# Finding the pressure that gives BAs (zinc blende) the desired mean nearest-neighbour distance

The aim here is to find the pressure at which the mean nearest-neighbour distance of BAs (zinc blende) reaches 2.045 Å within 0.002 Å, using r2SCAN calculations in GPAW 26.7.0. Runs are available at 0, 3, 6 and 12 GPa and at no other settings, which means the setting in question can only be one of these.

The first run, at 12 GPa, gives 2.023 Å.

It is known that pressure usually brings the atoms closer together. With the current value too low, this pointed the search toward 6 GPa, and the run there gave 2.046 Å.

This lies within the tolerance, so the search ends here after two runs.

Interpolated between the runs, the setting for exactly 2.045 Å comes to about 6.26 GPa.